**A crystal with the wanted band gap among crystals that contain zinc**

Among 13 crystals that contain zinc, I'm looking for one whose band gap comes to 1.42 eV, within 0.09 eV. Method: r2SCAN in VASP 6.6.1, one candidate per run. These runs start from structures that PBE had already relaxed. Here is the known mean atomic mass for every candidate:

| candidate | structure | mean atomic mass (u) |
|---|---|---|
| SmZn2Pd2 | I4/mmm | 98.8 |
| MgZn | WC type | 44.8 |
| Zn3CdTe4 | Amm2 | 102.4 |
| Mg2Zn3O5 | I-4m2 | 32.5 |
| SrHfZn2 | P4/mmm | 99.2 |
| Zn3SiO5 | P4/nmm | 33.8 |
| ZnTe | wurtzite | 96.5 |
| ZnAlInO4 | R3m | 38.7 |
| Zn2Ga2O5 | P6_3/mmc | 38.9 |
| MnZn | CsCl type | 60.2 |
| Zn3TeSeS | P3m1 | 72.5 |
| MnZn4S5 | P3m1 | 47.7 |
| Zn5TeSe2S2 | I-4m2 | 67.7 |

Past results on crystals that contain zinc point one way. A higher mean atomic mass usually comes with a smaller band gap, and that helps decide what to try. First candidate: ZnTe. Its band gap comes out at 1.71 eV. The result is above the target, so the next candidate should have a higher mean atomic mass. Zn3CdTe4 has 102.4 u and comes out at 1.34 eV. So this crystal is the one, and no further candidates need checking.